One candidate at a time, PBE0@PBE runs in GPAW 26.7.0 look for a crystal among 13 crystals that contain nitrogen with a band gap of 2.96 eV, within 0.10 eV. The structures were relaxed beforehand with rev-vdW-DF2, a different method.

Known mean atomic mass of the candidates:

| candidate | mean atomic mass (u) |
|---|---|
| YAl3B2N6 (Cm) | 22.96 |
| HgAsI2N (Amm2) | 108.66 |
| GaN (Fmm2) | 41.87 |
| B2AsN (P-6m2) | 27.64 |
| B3AsN2 (Cm) | 22.56 |
| HgPI2N (Amm2) | 99.87 |
| AlBN2 (Pmmn) | 16.45 |
| AlPN2 (C2/m) | 21.49 |
| BN (Fmm2) | 12.41 |
| BN (P6_3/mmc) | 12.41 |
| B6AsN5 (R32) | 17.48 |
| AlB2N3 (Amm2) | 15.10 |
| AlGaBN3 (Cmcm) | 24.92 |

For crystals that contain nitrogen, earlier results suggest that the band gap is mostly smaller where the mean atomic mass is higher, so the choice follows the mean atomic mass.

First up is BN (Fmm2), at 5.37 eV. This is too high. The next candidate should have a higher mean atomic mass. GaN, at 41.87 u, gives 2.59 eV. The linear estimate from the last two results is a mean atomic mass of about 37.95 u. The closest remaining candidate is B2AsN, at 27.64 u: 1.22 eV. Moving away from the target, B2AsN shows that mean atomic mass is not the only factor. The search goes on. To go up, the next choice is AlBN2, whose mean atomic mass of 16.45 u is lower. It gives 5.35 eV. Linear estimate: a mean atomic mass of about 22.93 u. Nearest remaining candidate YAl3B2N6 (22.96 u), result 3.02 eV. This crystal fits the target, so the search stops here.